For Fe3Ni5Pt4 (Amm2), which biaxial strain in the (010) plane brings the volume per atom to 13.12 Å³, within 0.04 Å³? We calculate it with PET-OMat-S, using UPET 0.3.1. Only 0, +1.5, +3 and +4.5 % are possible settings for a run here.

The first calculation is at 0 %, and it gives 12.86 Å³.

The value so far is too low. Since stretching a crystal usually gives it more volume, the next setting to try is +1.5 %, and it gives 13.10 Å³. That is within the tolerance, so the search stops here.